Which of the crystals that contain germanium has the elastic constant C11 we want

So we have 12 crystals that contain germanium to pick from. Target elastic constant C11: 64.05 GPa, tolerance 9.00 GPa. Calculations are PBE in CP2K, one crystal at a time. The table below shows the formation energy for each candidate. We have these from earlier calculations.

```
candidate,formation energy (eV/atom)
Mg2HfGeO6 (R3),-2.57
ZrGe (rock salt),-0.76
GeSnO4 (I-4m2),-1.34
HfNiGe (half-Heusler),-0.74
Si5Ge (P3m1),0.01
TiGeO3 (cubic perovskite),-2.01
SiGe2 (fluorite),0.42
HfGeO4 (P-4m2),-2.34
Ge3Sn (P-4m2),0.05
Ca3GeAs (Pm-3m),-0.54
ZrGeO4 (I-4m2),-2.39
TiTaGe2 (R-3m),-0.22
```

We look at earlier results for crystals that contain germanium. Those with a higher formation energy mostly show a lower elastic constant C11. So we choose with that in mind. The first run is GeSnO4, and it gives 235.05 GPa. The value is too high, so we move to a higher formation energy. We take Ge3Sn (0.05 eV/atom) and get 98.05 GPa. Put a straight line through the last two results. It puts the target at a formation energy of about 0.39 eV/atom. Of those left, SiGe2 comes closest, at 0.42 eV/atom. It gives 61.44 GPa. That is close enough to 64.05 GPa. We are done after three runs.